Which of the 13 crystals of space group Imm2 reaches a mean nearest-neighbour distance of 2.03 Å, within 0.03 Å? The candidates are calculated in turn with PET-OMat-S, using UPET 0.3.1.

The mean atomic mass is already known for each candidate and is listed below.

```
candidate,mean atomic mass (u)
Ga2In3AsN4,61.5
LaSmCu2Rh2,103.7
MgCd2Te3,105.3
ZnCd4Te5,115.3
TaVC2,64.0
Al2WB2,51.9
Ga5As3P2,63.5
TiVMoN3,39.5
ZrHf2TiWN5,75.0
YScGaN3,40.9
B7As2P3N2,24.7
Al2MoB2,34.3
AlGa2N3,34.7
```

In earlier results for crystals of space group Imm2, the mean atomic mass and the mean nearest-neighbour distance mostly rise together: a higher mean atomic mass goes with a larger mean nearest-neighbour distance. This is used to select the next candidate.

The calculation for B7As2P3N2, the first candidate, yields 1.87 Å. The value is below the target, which points to a higher mean atomic mass. Accordingly, YScGaN3 (mean atomic mass 40.9 u) is calculated and gives 2.21 Å. From the last two results, a linear estimate places the target near a mean atomic mass of 32.3 u. Al2MoB2, with 34.3 u, is the nearest candidate left and gives 2.03 Å. This agrees with the target of 2.03 Å within the tolerance, which identifies the crystal sought after three runs.